The aim is to find, among 10 crystals that contain zirconium, one with a formation energy of −1.0662 eV/atom (tolerance 0.0400 eV/atom). Candidates are calculated one by one using PBE+D3(BJ) in VASP.

Values of mean nearest-neighbour distance from earlier calculations are listed for every candidate below.

| candidate | mean nearest-neighbour distance (Å) |
|---|---|
| Zr4Te3Se3S2 (P3m1) | 2.70 |
| ZrSn4Se2S8 (P3m1) | 2.60 |
| ZrTeSe (P-3m1) | 2.75 |
| ZrWTe2S2 (P-6m2) | 2.69 |
| Zr4Hf3SnS16 (C2/m) | 2.54 |
| ZrSnTeSe3 (P3m1) | 2.74 |
| Zr3Se4S2 (C2/m) | 2.61 |
| ZrTaSe4 (P2/m) | 2.62 |
| ZrHfTi2O8 (Pmm2) | 1.98 |
| ZrHfBr3Cl5 (P1) | 2.43 |

Among crystals that contain zirconium, a larger mean nearest-neighbour distance has mostly gone with a higher formation energy in earlier results. The search used this as a guide.

A first calculation for Zr4Hf3SnS16 returns −1.5083 eV/atom. Too low. Moving to a larger mean nearest-neighbour distance, the search takes ZrWTe2S2, at 2.69 Å, which returns −0.6945 eV/atom. Taking the last two results as points on a straight line places the target at a mean nearest-neighbour distance near 2.62 Å. With 2.62 Å, ZrTaSe4 is the nearest remaining candidate. It gives −1.0493 eV/atom. This crystal meets the target within the tolerance, and the search finished after three runs.